Search over strain along [010] under uniaxial stress for a wanted mean nearest-neighbour distance of Fe2NiPt (Pmmm)

Which strain along [010] under uniaxial stress gives Fe2NiPt (Pmmm) a mean nearest-neighbour distance of 2.491 Å within 0.001 Å? Runs with SevenNet-0 in SevenNet answer this. Of all settings, only -1.2, 0, +1.2 and +2.4 % can be used for runs.

Run 1 at 0 %: 2.501 Å. Too high. One run does not show which way to go, so a second run at +1.2 %: 2.495 Å. A straight line through the last two results points to about +2.0 %. The nearest setting, +2.4 %, gives 2.491 Å. That matches 2.491 Å within tolerance, and the search stops here, after three runs.